We look for the biaxial strain in the (0001) plane that brings the density of AlGaPN (P3m1) to 3.846 g/cm³, allowing a tolerance of 0.006 g/cm³. The calculations use SevenNet-l3i5 in SevenNet 0.13.0. Since calculations could be done at -0.8, 0, +0.8 and +1.6 % only, the question must be answered among these values.

We begin at 0 % and obtain 3.810 g/cm³.

Because stretching a crystal usually lowers its density and the current value is too low, the search moves to −0.8 %. The result there is 3.850 g/cm³.

This is within the tolerance, so the search ends here.